At which strain along [010] under uniaxial stress does the density of GeSn (Pmm2) reach 5.233 g/cm³, within 0.004 g/cm³? Calculations with PBE in SIESTA 5.4.2 answer this. The search is limited to the settings -3, -2, -1 and 0 %, since runs are possible there and nowhere else.

Starting at -3 %, the calculation gives 5.261 g/cm³. So far the result is too high. It is known that stretching a crystal usually lowers its density. This points to -2 % as the next setting, which gives 5.234 g/cm³. This is within the tolerance, and the search ends after two runs.